## A search over the share of Ti replaced by Zr for a target volume per atom of TiO2 (I4_1/amd)

For TiO2 (I4_1/amd), the volume per atom depends on the share of Ti replaced by Zr. The aim is a volume per atom of 12.92 Å³, within 0.10 Å³. We calculate it with rigid-ion Morse in LAMMPS. Only the settings 0, 25, 50, 75 and 100 % can be computed. Values between them are not available.

The search starts at 100 %, which gives 14.25 Å³.

The value from the first run is too high. That run used the outermost setting, so nothing lies further in that direction. We therefore turn to 50 %, and obtain 12.91 Å³.

The result is close enough to 12.92 Å³. The search is complete after two runs.

If we interpolate between the runs, exactly 12.92 Å³ corresponds to about 50.4 %.